At which pressure does the volume per atom of SnTe (rock salt) reach 32.00 Å³, within 0.20 Å³? We answer this with r2SCAN calculations in GPAW. Only the settings 0, 1.5, 3 and 6 GPa are available, so the search is limited to these values.

First setting: 1.5 GPa. Result: 31.12 Å³. Our value is too low, and pressure lowers the volume per atom. The search therefore moves to 0 GPa, where we get 32.12 Å³. That is within the tolerance, and the search ends after two runs.